The lattice parameter a of Rb (bcc) was calculated with GPAW 26.7.0 at the PBEsol level for several values of the share of Rb replaced by Na, until a value of 5.41 Å was reached within 0.07 Å. No runs are possible at settings other than 0, 25, 50, 75 and 100 %.

The search was started at 75 %, where 4.55 Å was found.

The value was too low. To establish the direction of the change, a further run was carried out at 25 %, which gave 5.20 Å.

Linear estimation from the last two runs gives approximately 9 %. The calculation was therefore performed at 0 %, the nearest setting available, and gave 5.54 Å.

The search ends without a suitable setting. The target of 5.41 Å lies between the results for the neighbouring settings 0 % and 25 %, but neither of them is within the tolerance. The closest result, 5.54 Å, is obtained with 0 %. Linear interpolation between the two results places the target at approximately 10 %.